At which biaxial strain in the (0001) plane does the volume per atom of MnSnO3 (R-3) come to 11.934 Å³, within 0.020 Å³? We answer this with rigid-ion Morse calculations in LAMMPS. Only the following settings can be computed: -2.25, -1.5, -0.75 and 0 %.

At 0 %, the first run yields 12.161 Å³. The value so far is too high. We know that stretching a crystal usually gives it more volume. The next setting is therefore -0.75 %. It gives 12.050 Å³. Draw a straight line through the last two points. It meets the target near -1.53 %. At -1.5 %, the closest setting, we get 11.943 Å³. This is within the tolerance. The search ends.